# Selecting from crystals of three elements by their volumes per atom

Among 11 crystals of three elements, we look for one whose volume per atom comes to 15.8 Å³, allowing 0.5 Å³. The volume per atom is obtained with PBEsol in VASP, candidate by candidate.

The table below lists the mean atomic mass of each candidate, which is already known.

```
candidate,structure,mean atomic mass (u)
Li2FeO3,Cmc2_1,19.6
RbGdS2,R-3m,76.7
Hf3NbO8,Pmm2,63.0
Fe4Co5Pd,Cmmm,62.4
Al4NiCu,Cmmm,38.4
Ni2SeS,P-6m2,57.1
SmClO,P4/nmm,67.3
CuSnSb2,Heusler,106.4
NaAg4Sb2,R-3m,99.7
Ga8As5P3,Amm2,64.1
Mg2AuRh,P4/mmm,87.1
```

Among crystals of three elements, a higher mean atomic mass has mostly gone together with a larger volume per atom in earlier results, and the search makes use of this. The search starts with RbGdS2. Its volume per atom is 27.0 Å³. This is too high, so a crystal with a lower mean atomic mass comes next: Li2FeO3, with 19.6 u. It gives 10.6 Å³. Fitting a straight line to the last two results gives about 37.7 u as the mean atomic mass for the target. With 38.4 u, Al4NiCu is the nearest candidate left, and it comes out at 15.4 Å³. This crystal is the one sought, and the search ends after three runs.